### Screening of crystals of three elements by elastic constant C12

The question addressed was which of 13 crystals of three elements would have an elastic constant C12 of 139.1 GPa with a tolerance of 8.0 GPa. Calculations with SevenNet-l3i5 in SevenNet were performed on one candidate at a time. The table below gives the volume per atom of every candidate, as known from previous calculations.

```
candidate          volume per atom (Å³)
Cu3Pd3Sn2 (R-3m)                  15.75
Mg3Al2S6 (R3)                     23.64
Sr5AlHg4 (P4/mmm)                 32.14
Ga7Sb2As5 (R3m)                   25.34
CrFeB2 (I4_1md)                    8.28
Co3WSi4 (R3)                      12.08
AlInSe3 (R32)                     23.86
Ti3Mn3Sn2 (P-6m2)                 16.06
ScAlN2 (P3m1)                     12.58
NiRuSi4 (R-3m)                    14.34
MnFeNi (I4mm)                     10.83
TaMoC2 (P-6m2)                    10.98
In6As5P (P3m1)                    29.12
```

The choice of candidates was guided by earlier results for crystals of three elements, in which the elastic constant C12 was mostly lower where the volume per atom was larger.

1. The first candidate was AlInSe3, whose elastic constant C12 came out as 60.0 GPa.
2. Being too low, the result led to the choice of Ti3Mn3Sn2, a crystal with a smaller volume per atom of 16.06 Å³, which yielded 68.1 GPa.
3. The value lay below the target, so the search moved to a smaller volume per atom. For MnFeNi, with 10.83 Å³, the calculation gave 289.2 GPa.
4. A straight line through the last two results put the target at a volume per atom of about 14.38 Å³. Of the candidates left, NiRuSi4 came nearest, at 14.34 Å³, and it gave 144.7 GPa.

This crystal satisfied the requirement of 139.1 GPa, and the search closed after four runs.